The pressure is sought at which B (R-3m) has a volume per atom of 6.91 Å³ (tolerance 0.01 Å³). Runs are done with PBEsol in GPAW. The available settings are limited to 0, 2.5, 5, 7.5 and 10 GPa, and no runs are possible in between.

The initial calculation is made at 0 GPa and returns 7.14 Å³. The result so far is too high, and pressure lowers the volume per atom. On that basis the search continues with 5 GPa, which returns 6.98 Å³.

A straight line through the two latest points meets the target near 7.2 GPa, so 7.5 GPa is chosen. Result: 6.91 Å³. That meets the target of 6.91 Å³ within the set tolerance, so no further runs are needed.